The task is to find, among 16 crystals that contain selenium, one whose shear modulus is 92.21 GPa to within 4.00 GPa. Each candidate is calculated in turn with PBEsol in Quantum ESPRESSO 7.5. For each candidate, the volume per atom is available from earlier calculations, as listed here.

\begin{tabular}{lrr}
\hline
candidate & structure & volume per atom (Å³) \\
\hline
Ca4Se3O & Pm-3m & 22.869 \\
TiSe & WC type & 16.493 \\
Zn4TeSe2S & Pm & 22.829 \\
NaYSe2 & R-3m & 24.928 \\
K8Se3S & Pm-3m & 35.381 \\
Zn2BeSeS2 & I-4m2 & 18.369 \\
Zn3CdSeS3 & R3m & 21.270 \\
Ge2SeS & R-3m & 20.230 \\
FeSeS & P2/m & 14.512 \\
Cd3SnSe4 & P4/mmm & 23.214 \\
In2CdSe4 & I-4 & 28.038 \\
Mg5ZnSe6 & C2/m & 19.911 \\
Mg2TeSe & R-3m & 22.909 \\
Mg2TeSe & P-4m2 & 29.562 \\
Na8Se3O & Pm-3m & 22.791 \\
Sc4SeN3 & Pm-3m & 13.326 \\
\hline
\end{tabular}

Among crystals that contain selenium, a larger volume per atom mostly goes with a lower shear modulus, according to earlier results. This helps us choose the next candidate. For the first candidate, Mg5ZnSe6, we obtain a shear modulus of 42.48 GPa. We are below the target, so we move to Sc4SeN3, with a smaller volume per atom of 13.326 Å³. Its result is 118.18 GPa. A straight line through the last two results puts the target at a volume per atom of about 15.585 Å³. Of the remaining crystals, TiSe comes nearest (16.493 Å³), and it gives 90.82 GPa. We have found the crystal we were looking for, which ends the search.